I want to find, among 11 crystals that contain oxygen, one with a Debye temperature of 492.92 K, within 9.00 K. I compute the candidates one after another with MACE-MPA-0 in MACE.

The mean atomic mass is already known for each candidate:

| candidate | structure | mean atomic mass (u) |
|---|---|---|
| BaSrTiNbO6 | Pmmm | 46.17 |
| HfNbPb2O6 | Fm-3m | 78.18 |
| Li2TaNbO6 | R3 | 38.37 |
| LiCuPt2O6 | R32 | 55.66 |
| CaLa2MnO6 | R-3 | 46.88 |
| HfTi2WO8 | Cm | 48.84 |
| Ga6O | R-3m | 62.05 |
| Ni2TeO6 | P4_2/mnm | 37.89 |
| La2SnPbO6 | R-3 | 69.97 |
| Hf2TiNbO8 | Cmmm | 52.15 |
| HfVO4 | P-42_1m | 48.90 |

Earlier results for crystals that contain oxygen show that those with a higher mean atomic mass mostly have a lower Debye temperature. I use this to guide the choice of the next candidate. I begin with HfVO4 and obtain a Debye temperature of 527.50 K. Too high. The next candidate has a higher mean atomic mass: Hf2TiNbO8 (52.15 u). The result is 495.20 K. With this crystal the target is met, and I end the search after two runs.